Which of 10 crystals of space group Fm-3m that contain oxygen has a lattice parameter a of 8.2959 Å, within 0.0400 Å? Candidates are calculated one after another with PET-OMat-S in UPET.

The table lists the candidates with their known mean atomic masses.

\begin{tabular}{lr}
\hline
candidate & mean atomic mass (u) \\
\hline
Ba2LaNbO6 & 60 \\
Ba2ScNbO6 & 51 \\
Ba2YNbO6 & 55 \\
Sr2FeSO6 & 36 \\
Ba2ScTaO6 & 60 \\
Ba2LaTaO6 & 69 \\
La2MnCoO6 & 49 \\
K2WSnO6 & 48 \\
Ba2ZrPbO6 & 67 \\
Sr2TiSnO6 & 44 \\
\hline
\end{tabular}

Among crystals of space group Fm-3m that contain oxygen, a higher mean atomic mass has mostly gone with a larger lattice parameter a in earlier results, and the search uses this to choose. Starting with K2WSnO6 gives 8.0894 Å. With the result too low, Ba2YNbO6 is chosen for its higher mean atomic mass of 55 u. It returns 8.5474 Å. Linear estimate: a mean atomic mass near 51 u. The closest remaining candidate is Ba2ScNbO6, at 51 u, with a result of 8.3334 Å. The search ends here, since this crystal meets the target of 8.2959 Å.